For NbWO4 (Cmmm), we seek the biaxial strain in the (001) plane at which the mean nearest-neighbour distance comes to 2.040 Å within 0.003 Å, using PBE calculations in VASP. Calculations are available only at -2.4, -1.2, 0, +1.2 and +2.4 %, so the answer must be chosen from these settings.

In the first run, at 0 %, the value obtained is 2.009 Å. It is known that stretching a crystal usually moves its atoms apart. The present value is too low, so the search moves to +1.2 % and obtains 2.026 Å.

The last two points, joined by a straight line, meet the target at roughly +2.2 %. The closest available setting is +2.4 %, with a result of 2.041 Å. The target of 2.040 Å is thereby reached within the tolerance, after three runs in total.